### A target elastic constant C11 among crystals that contain lithium

Among 11 crystals that contain lithium, I looked for one with an elastic constant C11 of 336 GPa, give or take 10 GPa. Each candidate was calculated separately with MACE-MPA-0 in MACE 0.3.16.

Here is the volume per atom for each candidate, taken from earlier calculations:

| candidate | structure | volume per atom (Å³) |
|---|---|---|
| Li2HgSiSe4 | I-42m | 24.71 |
| Li2LaSn | Heusler | 21.46 |
| Li2Ta3MnO8 | R3m | 11.98 |
| LiInAsCl | R3m | 26.72 |
| Li2MgPb | P6_3/mmc | 22.72 |
| LiLaTi2O6 | P4/mmm | 11.86 |
| SrLiSn | P6_3/mmc | 28.96 |
| LiNiSn2 | P-3m1 | 20.47 |
| LiNbAgBiO6 | R3 | 12.84 |
| RbLiNb2O6 | R3 | 16.96 |
| Li2ScTaIr4 | R-3m | 14.72 |

The earlier results for crystals that contain lithium point to a trend: a larger volume per atom mostly goes along with a lower elastic constant C11. That's what guides the choice here.

I started with Li2LaSn, which gives 109 GPa.

Since the result is below the target, I picked a crystal with a smaller volume per atom, LiLaTi2O6 with 11.86 Å³, and got 331 GPa.

LiLaTi2O6 comes out at 331 GPa, which is close enough to 336 GPa. The search took two runs.